## Exercise: setting the volume per atom of Al3InP4 (Pm) by changing the pressure

Using GFN1-xTB in tblite 0.8.0, we search for the pressure at which the volume per atom of Al3InP4 (Pm) equals 22.37 Å³ within 0.02 Å³. Keep in mind that runs exist for 0, 0.5, 1 and 1.5 GPa only.

Our first run is at 0 GPa. The result is 22.69 Å³.

At this point the result is too high, and pressure lowers the volume per atom. The search therefore continues with 1 GPa, which yields 22.37 Å³. We are within the tolerance now, so the search stops here after two runs.